Volume per atom of Co3S4 (Fd-3m) as a function of biaxial strain in the (001) plane

Target: a volume per atom of 14.428 Å³ for Co3S4 (Fd-3m), within 0.020 Å³. Setting varied: biaxial strain in the (001) plane. Method: MACE-MPA-0 in MACE. The data set covers 0, +0.75, +1.5 and +2.25 % and no other settings.

First run: at 0 %, 14.288 Å³.

So far the result is too low. We know that stretching a crystal usually gives it more volume. This points to +0.75 %, which gives 14.417 Å³.

This matches the target of 14.428 Å³ within the tolerance. The search stops after two runs.